Screening films with (100) faces by their density of states near the Fermi level

We want a crystal with a density of states near the Fermi level of 0.78 states/eV per atom, give or take 0.04 states/eV per atom, from a set of 11 films with (100) faces. Each candidate gets its own PBEsol calculation in the unnamed plane-wave code. Here is the mean nearest-neighbour distance of each candidate, from earlier calculations.

```json
[
  {"candidate": "Ir2Ru5B14(100)", "crystal structure": "–", "film": "10 Å, Ir at the surface", "mean nearest-neighbour distance (Å)": 1.8956},
  {"candidate": "Fe2Ru5B14(100)", "crystal structure": "–", "film": "10 Å, Fe at the surface", "mean nearest-neighbour distance (Å)": 1.8720},
  {"candidate": "ZrTa5Nb(100)", "crystal structure": "–", "film": "10 Å, Zr at the surface", "mean nearest-neighbour distance (Å)": 2.7809},
  {"candidate": "RuB2(100)", "crystal structure": "Pmmn", "film": "14.3 Å", "mean nearest-neighbour distance (Å)": 1.9034},
  {"candidate": "ThPt2B2C(100)", "crystal structure": "I4/mmm", "film": "5.7 Å", "mean nearest-neighbour distance (Å)": 1.9060},
  {"candidate": "Ca2CuCl2O2(100)", "crystal structure": "I4/mmm", "film": "9.6 Å", "mean nearest-neighbour distance (Å)": 2.2749},
  {"candidate": "Ta6Nb(100)", "crystal structure": "C2/m", "film": "5.1 Å", "mean nearest-neighbour distance (Å)": 2.7023},
  {"candidate": "Li2InSbSe4(100)", "crystal structure": "I-4m2", "film": "11.1 Å", "mean nearest-neighbour distance (Å)": 2.6553},
  {"candidate": "YPd2Ge2(100)", "crystal structure": "I4/mmm", "film": "6.3 Å", "mean nearest-neighbour distance (Å)": 2.5620},
  {"candidate": "LaMg2Zn2(100)", "crystal structure": "–", "film": "9 Å, La at the surface", "mean nearest-neighbour distance (Å)": 2.7165},
  {"candidate": "Hf2TiN3(100)", "crystal structure": "P2_1/m", "film": "5.4 Å", "mean nearest-neighbour distance (Å)": 2.0080}
]
```

The choice is guided by earlier results for films with (100) faces. There, crystals with a larger mean nearest-neighbour distance mostly had a higher density of states near the Fermi level. The search opens with ZrTa5Nb(100), whose density of states near the Fermi level is 1.33 states/eV per atom. That is too high, so next is a crystal with a smaller mean nearest-neighbour distance. This is Ca2CuCl2O2(100), at 2.2749 Å, and it gives 0.23 states/eV per atom. By a linear estimate, the target needs a mean nearest-neighbour distance of about 2.5279 Å. Among the remaining crystals, YPd2Ge2(100) is closest at 2.5620 Å. Its result is 0.78 states/eV per atom. Found it after three runs. The search ends.